For Al2SeS (R3m), find the pressure that gives a volume per atom of 21.2 Å³, to within 0.1 Å³. You compute each setting with PBE+D3(BJ) in VASP. For this task, you pick your runs from 0, 1.5, 3 and 4.5 GPa and from nothing else.

A first calculation at 0 GPa gives 22.9 Å³.

The current value is too high. From physics we know that pressure lowers the volume per atom, so 1.5 GPa is the sensible next choice. It yields 21.9 Å³.

From a linear estimate, the target lies at about 2.5 GPa. You run the nearest setting, 3 GPa, which gives 21.2 Å³.

That meets the target within the tolerance. The search ends here, after three runs.